### Finding the biaxial strain in the (111) plane that gives GaP (zinc blende) a target mean nearest-neighbour distance

At which biaxial strain in the (111) plane does the mean nearest-neighbour distance of GaP (zinc blende) come to 2.354 Å, within 0.002 Å? We answer this with calculations using PBEsol in VASP. The setup permits runs at -3, -2, -1 and 0 %. No intermediate or further settings enter the calculation.

We begin with a run at -2 %. It gives 2.324 Å. So far the value is too low. We know that stretching a crystal usually moves its atoms apart. The next run therefore uses -1 % and returns 2.338 Å.

A linear estimate from the last two runs places the target near +0.1 %. We run at 0 %, the closest setting available, and obtain 2.354 Å. With this result inside the tolerance around the target of 2.354 Å, the search concludes after three runs.

The table below lists all runs described above, in the order in which we make them.

```
strain (%)  mean nearest-neighbour distance (Å)
-2                                        2.324
-1                                        2.338
0                                         2.354
```